The task is to find, among 11 crystals of space group Cm, one with a Young's modulus of 285 GPa (within 5 GPa). Candidates are calculated one by one using PET-OMat-S in UPET. Here is the mean nearest-neighbour distance of each candidate, from earlier calculations.

| candidate | mean nearest-neighbour distance (Å) |
|---|---|
| Cd5Te2Se2S | 2.6797 |
| NaLiSi4N6 | 1.8054 |
| Al3Ga2In3P3N5 | 2.0802 |
| Ge6Te5Se | 2.7900 |
| Mg5SeS4 | 2.4779 |
| Al2Ga2InAs2P3 | 2.4293 |
| KScAl2Au2 | 2.6993 |
| Ge2BiSb3Te8 | 2.9195 |
| Mg4In8SbAs3 | 2.8212 |
| Ge2SnTe2Se | 2.8030 |
| GeSn2C | 2.3695 |

In earlier results for crystals of space group Cm, the Young's modulus was mostly lower where the mean nearest-neighbour distance was larger. This helps decide which candidate to try.

Candidate one is Mg5SeS4, which gives 49 GPa.

The result is too low. We move to Al3Ga2In3P3N5, whose mean nearest-neighbour distance is smaller at 2.0802 Å, and get 139 GPa.

That is too low, so next is a crystal with a smaller mean nearest-neighbour distance. This is NaLiSi4N6, at 1.8054 Å, and it gives 288 GPa.

This is the crystal we were looking for, so the search stops here.